The question is which biaxial strain in the (0001) plane brings the volume per atom of GaAlP2 (R3m) to 20.72 Å³, within 0.07 Å³. Calculations with PBEsol in VASP answer it. The available settings are 0, +1.5, +3 and +4.5 %. No others can be run.

Run one is at 0 %. It gives 20.29 Å³. The value so far is too low. It is known that stretching a crystal usually gives it more volume. This points to +1.5 %. The run there gave 20.74 Å³.

This matches the target within the tolerance. The search ends here. An interpolation between the runs places an exact 20.72 Å³ at about +1.43 %.